We want the volume per atom of La2LuYO6 (P3m1) to come to 14.36 Å³, within 0.01 Å³, and ask which biaxial strain in the (0001) plane achieves this. The answer comes from PBEsol calculations in VASP. The choice is restricted to -2.25, -1.5, -0.75 and 0 %, since these are the only settings at which a run can be made.

Our first calculation is made at -2.25 %. It gives 14.08 Å³. So far the value is too low. Physics gives a clear hint here: stretching a crystal usually gives it more volume. Following that hint, we move to -0.75 % and obtain 14.27 Å³. The last two points, joined by a straight line, reach the target at about -0.04 %. At 0 %, the nearest setting, the result is 14.36 Å³. We have our answer: 0 %, giving 14.36 Å³. It took three runs to get there.